Screening crystals that contain barium by minimum direct gap

The task is to find which of 12 crystals that contain barium has a minimum direct gap of 4.025 eV, within 0.100 eV. The minimum direct gap is calculated for one candidate at a time, with HSE06 in the unnamed code.

Each candidate already has a calculated volume per atom. The values are as follows.

```
candidate,structure,volume per atom (Å³)
BaHfAl2O6,R32,10.75
BaTiS3,P4mm,22.40
Ba3ZnP2O,P4/mmm,31.35
BaZrAl2O6,R32,10.77
BaTiAl2O6,R32,10.75
BaTiO3,P4mm,12.90
BaSiO3,cubic perovskite,10.76
BaTiO3,R3m,12.94
BaSrTi2O6,Pmm2,12.38
BaTiO3,cubic perovskite,12.58
BaCaTi2O6,Pmm2,12.19
Ba2NbGaO6,P4/mmm,13.17
```

Earlier results cover crystals that contain barium. In them, a smaller minimum direct gap usually accompanies a larger volume per atom. That trend guides which candidate comes next.

1. The opening candidate is BaTiO3 (P4mm), with a result of 3.878 eV.
2. The result is too low. Next comes BaCaTi2O6, with a smaller volume per atom of 12.19 Å³. Its value is 3.977 eV.

This crystal is the one sought. The search ends.